The target is a lattice parameter a of 4.5506 Å for PdO2 (rutile), with a tolerance of 0.0040 Å. Runs with PBE in Quantum ESPRESSO are made at different values of the pressure until it is met. Calculations are available only at 0, 2, 4 and 8 GPa.

The search begins at 2 GPa, which yields 4.5688 Å.

So far the value is too high. The relevant fact is that pressure usually shortens the lattice parameters. Accordingly, 4 GPa is tried next. Its result is 4.5497 Å. This meets the target of 4.5506 Å within the tolerance. Two runs were needed in total.